I search for the biaxial strain in the (010) plane that gives In3Sn (Cmmm) a mean nearest-neighbour distance of 3.3576 Å, within 0.0010 Å. The runs use PBE in the unnamed code. The available runs cover -1.5, -0.75, 0, +0.75 and +1.5 %, with nothing in between.

I start at -1.5 % and get 3.3284 Å. So far the value comes out too low. I choose 0 % next because stretching a crystal usually moves its atoms apart, and it gives 3.3537 Å. The step helps but falls short, so +1.5 % is next. It gives 3.3595 Å. A straight line through the last two runs reaches the target at about +1.01 %. The nearest setting available is +0.75 %, and it gives 3.3570 Å. This meets the target 3.3576 Å within the tolerance, so no further runs are needed.

For reference, this table collects every run from the text above, in the order in which I ran them.

```
strain (%)	mean nearest-neighbour distance (Å)
-1.5	3.3284
0	3.3537
1.5	3.3595
0.75	3.3570
```